Question: which of 14 crystals of space group Pmmm that contain oxygen reaches a band gap of 1.84 eV, within 0.10 eV? I compute candidates one by one using LDA in GPAW. All calculations start from structures relaxed with r2SCAN. The table shows the mean atomic mass, which is known for all candidates.

```
candidate   mean atomic mass (u)
GeSn3O8                    46.40
SnSiO4                     35.13
W3GeO8                     62.68
GeSnO4                     42.56
W3MoO12                    52.47
TaRuO4                     57.67
SrCaTiSnO6                 39.03
TiSi2SnO8                  29.23
SiGeO4                     27.45
HfTi2NbO8                  41.26
BaSrTiSnO6                 48.75
TiGeO4                     30.75
TaIrO4                     72.86
HfNb3O8                    48.77
```

Guide for the choice: in earlier results for crystals of space group Pmmm that contain oxygen, crystals with a higher mean atomic mass have mostly had a smaller band gap.

I start with SiGeO4, which gives 3.07 eV.

Too high. I pick HfTi2NbO8, with a higher mean atomic mass of 41.26 u, and get 0.00 eV.

A linear estimate places the target at about 32.98 u in mean atomic mass. Among the remaining crystals, SnSiO4 (35.13 u) is nearest. Its result is 1.78 eV.

This crystal fits the requirement. Search complete.